At which biaxial strain in the (001) plane does the mean nearest-neighbour distance of Cu3AuSn4 (Pmma) reach 2.62 Å? We allow a tolerance of 0.01 Å and find the answer with PET-MAD-S 1.6 calculations in UPET 0.3.1. It helps to know from the start that runs are possible only at -2, -1, 0, +1 and +2 % and at no setting in between.

The search starts at 0 %, where the result is 2.65 Å. Let us use what we know from physics. The current value is too high, and stretching a crystal usually moves its atoms apart. That points us toward -2 %, and the calculation gives 2.62 Å. This is close enough to the target of 2.62 Å, so the search ends after two runs.